## Determination of the biaxial strain in the (0001) plane required for a target density in NaYSe2 (R-3m)

Calculations at the PBEsol level with Quantum ESPRESSO were used to find the biaxial strain in the (0001) plane for which the density of NaYSe2 (R-3m) equals 4.560 g/cm³ to within 0.009 g/cm³. The search is limited to the values -2.4, -1.6, -0.8 and 0 %, at which calculations can be performed.

A value of 4.494 g/cm³ resulted from the initial run at 0 %. The value obtained so far was too low. Since stretching a crystal usually lowers its density, the search moved to −0.8 %, which gave 4.538 g/cm³. The result moved toward the target without reaching it. A run at −2.4 %, further in the same direction, gave 4.630 g/cm³. As the results at −2.4 % and −0.8 % enclose the target, the next calculation was carried out at −1.6 %, which gave 4.583 g/cm³. No setting was found that meets the tolerance. The results for −1.6 % and −0.8 %, two neighbouring settings, lie on either side of 4.560 g/cm³. With 4.538 g/cm³, −0.8 % comes closest. Interpolating linearly between the two results gives an estimate of about −1.19 %.